Dependence of the mean nearest-neighbour distance of SrTiO3 (cubic perovskite) on the biaxial strain in the (001) plane

The aim is to find the biaxial strain in the (001) plane at which the mean nearest-neighbour distance of SrTiO3 (cubic perovskite) reaches 2.0980 Å, within 0.0009 Å. Calculations with PBEsol in VASP 6.6.1 are used to answer this. Calculations are available only at the settings -0.75, 0, +0.75 and +1.5 %.

A first calculation at 0 % gives a value of 2.1093 Å.

The value so far is too high. Since stretching a crystal usually moves its atoms apart, the next run used -0.75 %, which gave 2.0982 Å. This is close enough to the target of 2.0980 Å, and the search stops.